# Determination of the pressure required for a target volume per atom in ScHf5 (P-62m)

The volume per atom of ScHf5 (P-62m) was calculated with VASP 6.6.1 at the PBE level for several values of the pressure, until a value of 21.94 Å³ was reached within 0.04 Å³. Runs can be performed only at the settings 0, 1, 2, 3 and 4 GPa, and no intermediate values are accessible.

A value of 22.58 Å³ resulted from the initial run at 0 GPa. The value obtained so far was too high. Since pressure lowers the volume per atom, the search moved to 1 GPa, which gave 22.36 Å³. A straight line through the last two runs reaches the target at about 2.9 GPa. The nearest available setting, 3 GPa, gave 21.94 Å³. Agreement within the tolerance was thereby reached after three runs, and the search was ended.